The question was which share of S replaced by Te brings the mean nearest-neighbour distance of Cd4SeS3 (Cm) to 2.5824 Å, give or take 0.0090 Å. I answered it with PBEsol runs in VASP. Keep in mind that the settings are limited to 0, 33.3, 66.7 and 100 %.

The first run, at 0 %, gave 2.5395 Å. Since the first setting sits at the edge of the range and fell short, only one direction is open. I ran 66.7 % next. The result is 2.6337 Å.

A straight line through the two latest results hits the target near 30 %. The nearest setting is 33.3 %, and there the result was 2.5816 Å. This lies within the tolerance of the target. The search took three runs.